Our target is a minimum direct gap of 0.6 eV for SiGe2 (I4_1/amd), within 0.1 eV. We vary the biaxial strain in the (001) plane and calculate each setting with LAK in VASP. We treat the settings as a discrete list: 0, +1, +2 and +3 %. A run at any value outside this list is not possible.

Our first setting is +2 %. It gives 0.8 eV. That is too high, and one run does not show which way to go, so we try 0 %. It gives 1.0 eV. That moves us away from the target. We turn round and run at +3 %, which gives 0.6 eV. This is within the tolerance, so the search stops here.